The biaxial strain in the (100) plane needed for a set volume per atom of Hf2Ta3V3C8 (Pm)

Which biaxial strain in the (100) plane brings the volume per atom of Hf2Ta3V3C8 (Pm) to 10.847 Å³ within 0.020 Å³? PET-OMAD-S runs in UPET decide it. Only 0, +1, +2 and +3 % are available as settings.

The first setting, 0 %, gives 10.529 Å³. Because stretching a crystal usually gives it more volume and the current value is too low, +1 % is tried next. It gives 10.682 Å³.

A straight line through the last two results points to about +2.1 %. +2 % is the nearest setting and gives 10.840 Å³. That meets the target of 10.847 Å³ within tolerance after three runs. Search complete.